Target minimum direct gap of Si2GeSnO8 (Pm) by varying the biaxial strain in the (100) plane

We searched for the biaxial strain in the (100) plane that brings the minimum direct gap of Si2GeSnO8 (Pm) to 4.43 eV within 0.02 eV, using HSE06@PBE in GPAW. Structures were relaxed beforehand with r2SCAN. The calculations are limited to -2.25, -1.5, -0.75 and 0 %.

At 0 %, the starting value is 4.30 eV. Since the first run was already at an end of the range and came out too low, all remaining settings lie on one side. -0.75 % is next and gives 4.42 eV. That matches 4.43 eV within tolerance, so the search stops here, after two runs.